At which biaxial strain in the (110) plane does InAs (zinc blende) have a volume per atom of 28.059 Å³? A deviation of up to 0.030 Å³ is accepted. The search uses PET-MAD-S 1.6 calculations run in UPET. No runs can be made at settings other than -1.5, -1, -0.5 and 0 %.

A first run at 0 % gives 28.404 Å³. The current value is too high. It is known that stretching a crystal usually gives it more volume. The next setting is chosen on that basis. The run uses -0.5 %. It gives 28.238 Å³. Drawing a straight line through the last two runs puts the target at about -1.04 %. The run is made at -1 %, as close as possible. It gives 28.065 Å³. The target of 28.059 Å³ is met within the tolerance. The search stops here.